Target: a lattice parameter c of 6.4150 Å for MgAl2GeC (P3m1), within 0.0100 Å. Variable: pressure. Method: PET-OMat-S in UPET 0.3.1. Runs are available only at 0, 1.5, 3, 4.5 and 6 GPa.

The search begins at 0 GPa, with a result of 6.4451 Å. The result so far is too high, and pressure usually shortens the lattice parameters. This points to 1.5 GPa, which gives 6.3919 Å. No setting meets the tolerance. The target 6.4150 Å lies between the results of the neighbouring settings 0 GPa and 1.5 GPa, but neither is close enough. The closest is 1.5 GPa, at 6.3919 Å. Linear interpolation between the two reaches the target at about 0.8 GPa.